The goal here is to find the biaxial strain in the (100) plane at which TiTa (P4/nmm) has an in-plane stress of 3.727 GPa, within 0.400 GPa. We answer this with BEEF-vdW, using VASP. The set of allowed settings is limited to -3, -1.5, +1.5 and +3 %.

The first run, at -3 %, gives -3.434 GPa. At this point the value is too low. It is known that more stretching needs more tensile stress, so the search moves to +1.5 %. The result there is 2.097 GPa. If we draw a straight line through the last two results, it meets the target at roughly +2.8 %. We use the closest setting, +3 %, and obtain 3.616 GPa. That is close enough to 3.727 GPa, and no further runs are needed.